Here the search runs over 12 crystals that contain silicon, seeking a minimum direct gap of 1.938 eV within 0.200 eV. We compute one candidate at a time, with HSEsol in the unnamed plane-wave code. Note for reference: the atomic positions and cells were relaxed with r2SCAN before these calculations were run. As a guide, the following table lists the mean atomic mass of each candidate, which is known beforehand.

```
candidate     structure  mean atomic mass (u)
Y2HfSiO7             Cm                 45.13
SiGe                 Cm                 50.36
Si3N4             Fd-3m                 20.04
Zn4SiSnO8         F-43m                 38.31
HfSi2O6            C222                 36.74
Y2ZrSiO7             Cm                 37.19
TiSi2O6            C222                 22.23
ZrHfSi2O8          C2/m                 37.82
VCoSi      half-Heusler                 45.99
Si2CO6             C222                 18.24
Y2TiSiO7             Cm                 33.25
Zr3SiO8          P4/mmm                 35.81
```

In earlier results for crystals that contain silicon, candidates with a higher mean atomic mass have mostly had a smaller minimum direct gap, which points the search in a useful direction.

1. The first candidate is Si2CO6, with a minimum direct gap of 7.995 eV.
2. The result lies above the target. We therefore move to VCoSi, with a higher mean atomic mass of 45.99 u, and obtain 1.956 eV.

This result is within the tolerance of the target value, so the search stops, having needed two runs.